# Finding the pressure that gives Ni2SiGe (Heusler) a wanted density

Here we search for the pressure that gives Ni2SiGe (Heusler) a density of 7.57 g/cm³, within 0.03 g/cm³, using rev-vdW-DF2 in CP2K. Only the settings 0, 4, 8 and 12 GPa are available for runs.

The search begins at 8 GPa, which gives 7.64 g/cm³.

The value is too high. Since pressure raises the density, the next setting to try is 4 GPa, which gives 7.47 g/cm³. Neither 4 GPa nor 8 GPa lands within the tolerance, although their results lie on either side of 7.57 g/cm³. Of the two, 8 GPa comes closest, with 7.64 g/cm³. Linear interpolation suggests the target would be met at about 6.4 GPa.